Reaching a wanted mean nearest-neighbour distance in MgF2 (rutile) by adjusting the biaxial strain in the (001) plane

Using optB88-vdW in SIESTA, we search for the biaxial strain in the (001) plane at which the mean nearest-neighbour distance of MgF2 (rutile) equals 1.989 Å to within 0.004 Å. The calculations, however, can be carried out only at -3, -2, -1 and 0 %, so any answer has to come from among these settings.

The search opens with a run at 0 %, which gives 2.001 Å. So far the result is too high. Physics tells us that stretching a crystal usually moves its atoms apart, and following that hint we move to -2 %, where the value comes out at 1.966 Å.

The straight line through the two most recent runs crosses the target at about -0.7 %. Taking the closest available setting, -1 %, we find 1.982 Å. The neighbouring settings -1 % and 0 % give results on either side of the target of 1.989 Å, yet neither falls within the tolerance. The closer of the two is -1 %, with 1.982 Å, and a straight line between the two results would reach the target at about -0.6 %.